Looking through films that contain zinc for the right surface energy

My goal was to find, among 8 films that contain zinc, one whose surface energy comes to 1.177 J/m² within 0.020 J/m². I ran PET-OMat-S+D3(BJ) calculations in UPET 0.3.1 for one candidate at a time. For each candidate, the mean nearest-neighbour distance is known from calculations done before:

```
candidate        crystal structure    film  mean nearest-neighbour distance (Å)
Zn5Te3S2(11-20)                R3m   4.1 Å                               2.4003
ZnO(10-10)                wurtzite  11.2 Å                               1.9370
Zn3CdS4(11-20)                P3m1   9.8 Å                               2.3251
ZnCd2SeS2(100)                Imm2   8.1 Å                               2.3941
Zn2SO(010)                      Cm   5.2 Å                               2.0105
ZnTe(11-20)               wurtzite  12.8 Å                               2.6103
ZnSe(11-20)               wurtzite   8.1 Å                               2.4113
ZnCd2S3(100)                    C2   6.0 Å                               2.3586
```

I chose with one rule in mind: for films that contain zinc, earlier results show the mean nearest-neighbour distance and the surface energy mostly move in opposite directions, so a larger mean nearest-neighbour distance points to a lower surface energy.

The first crystal I calculated was ZnSe(11-20), which gave 0.492 J/m². Too low. Next I took ZnO(10-10), whose mean nearest-neighbour distance is smaller (1.9370 Å), and got 1.173 J/m². ZnO(10-10) comes out at 1.173 J/m², so the search ended there, after two runs in all.